# Selection from crystals that contain sulfur by band gap

Which of 10 crystals that contain sulfur has a band gap of 4.02 eV, within 0.10 eV? The band gap is calculated with PBE+D3(BJ) in GPAW 26.7.0, one candidate at a time. The crystal structures had been relaxed beforehand with PBE.

The table below gives the known mean atomic mass of each candidate.

| candidate | structure | mean atomic mass (u) |
|---|---|---|
| Sn4TeSeS6 | Cm | 72.81 |
| MgCdTeS | Cm | 74.09 |
| ZnBi2S4 | I-42d | 87.37 |
| NaBiS2 | Fdd2 | 74.02 |
| SrAlInS4 | Ama2 | 51.09 |
| BeS | zinc blende | 20.54 |
| Cd2Hg2SeS3 | Pmm2 | 100.14 |
| ZnCdSeS | P3m1 | 72.21 |
| AlGaCdS4 | P2 | 48.19 |
| AlGaS3 | R-3 | 38.58 |

As a guide, earlier data on crystals that contain sulfur show that the band gap is mostly smaller for those whose mean atomic mass is higher.

1. The first candidate is MgCdTeS, with a calculated band gap of 1.41 eV.
2. This is below the target, so the next candidate has a lower mean atomic mass: BeS, with a mean atomic mass of 20.54 u. It gives 4.04 eV.

This crystal therefore meets the criterion, and the search stops after two runs.